**Finding a target density of states near the Fermi level among crystals that contain niobium**

We look for a crystal with a density of states near the Fermi level of 0.98 states/eV per atom, allowing 0.02 states/eV per atom, among 11 crystals that contain niobium. One candidate at a time is calculated with PBE in GPAW. The following table collects the mean nearest-neighbour distance of the candidates from earlier calculations.

```
candidate,mean nearest-neighbour distance (Å)
HfNbGa4 (Pmmm),2.6556
TiTa3NbC5 (Imm2),2.2138
TiNbVN3 (Imm2),2.1031
Nb2WMo (Cmm2),2.7477
Nb2BiSbS4 (P-3m1),2.5674
NbWSi4 (Amm2),2.6310
NbAu (P4/mmm),2.7991
Nb2SiN3 (P-3m1),2.0607
NbAl5CuW (P4/mmm),2.6888
NbWSi3Ge (P4mm),2.6557
NbRe2 (I4/mmm),2.7435
```

To choose among the candidates, we use what earlier results for crystals that contain niobium show: a larger mean nearest-neighbour distance mostly comes with a higher density of states near the Fermi level.

The first candidate is NbWSi4, with a density of states near the Fermi level of 0.60 states/eV per atom. Since the result lies below the target, we turn to a crystal with a larger mean nearest-neighbour distance. This is NbAu, at 2.7991 Å, and it gives 0.99 states/eV per atom. This is close enough to 0.98 states/eV per atom, so this crystal is the answer to the search.